Tuning the Drude plasma energy of Ag (fcc) by pressure

This study addressed the pressure required for a Drude plasma energy of 9.584 eV in Ag (fcc), within 0.010 eV. The Drude plasma energy was calculated with r2SCAN using VASP 6.6.1. Only the settings 0, 2.5, 5 and 7.5 GPa were available for the calculations.

At 0 GPa, the initial run resulted in 9.324 eV. An extreme setting was used first, and its result was too low. This left settings on one side only. Of these, 5 GPa was calculated next, with a result of 9.499 eV. A linear estimate from the last two runs placed the target near 7.4 GPa. The run at 7.5 GPa, the closest available setting, yielded 9.578 eV. This value fell within the tolerance, so the search was concluded after three runs.

For reference, the complete set of runs is tabulated below in the order of execution.

| pressure (GPa) | Drude plasma energy (eV) |
|---|---|
| 0 | 9.324 |
| 5 | 9.499 |
| 7.5 | 9.578 |